Among 14 crystals of space group R32 that contain oxygen, we search for a maximum zone-centre phonon frequency without LO shift of 787.78 cm⁻¹, with a tolerance of 20.00 cm⁻¹. The maximum zone-centre phonon frequency without LO shift is calculated for one candidate after another, with MACE-MPA-0 in MACE 0.3.16.

Below is the mean nearest-neighbour distance of each candidate. These numbers are from earlier calculations.

| candidate | mean nearest-neighbour distance (Å) |
|---|---|
| LaCr2BO6 | 1.772 |
| Ta2CuHgO6 | 2.083 |
| LaRu2BiO6 | 2.125 |
| CaTiAl2O6 | 1.898 |
| CaSc2NbO6 | 2.002 |
| SrHf3O6 | 2.100 |
| PbGeO3 | 2.055 |
| KLiTa2O6 | 2.099 |
| LiCuOs2O6 | 1.924 |
| ScInO3 | 2.120 |
| SrLa2SnO6 | 2.170 |
| LaSc2TiO6 | 2.026 |
| SrSc2B2O7 | 1.610 |
| BaSc2TiO6 | 1.995 |

Among crystals of space group R32 that contain oxygen, a larger mean nearest-neighbour distance mostly goes with a lower maximum zone-centre phonon frequency without LO shift. This is known from earlier results. It guided my choice.

For SrHf3O6, the first candidate, we get 653.03 cm⁻¹.

This is too low. So we pick a crystal with a smaller mean nearest-neighbour distance: BaSc2TiO6, with 1.995 Å. It gives 731.36 cm⁻¹.

A linear estimate from the last two results gives a mean nearest-neighbour distance of about 1.919 Å. LiCuOs2O6 is the closest of the remaining candidates, with 1.924 Å. It gives 638.26 cm⁻¹.

LiCuOs2O6 did not behave as expected. Its result is further from the target. This shows that mean nearest-neighbour distance is not the only factor. We keep searching. Since the result is too low, we look for a smaller mean nearest-neighbour distance. LaCr2BO6 has 1.772 Å. Its result is 974.21 cm⁻¹.

We draw a straight line through the last two results. It meets the target at a mean nearest-neighbour distance of about 1.856 Å. The nearest remaining crystal is CaTiAl2O6 (1.898 Å). Its result is 785.91 cm⁻¹.

The value is close enough to 787.78 cm⁻¹. This crystal is the answer.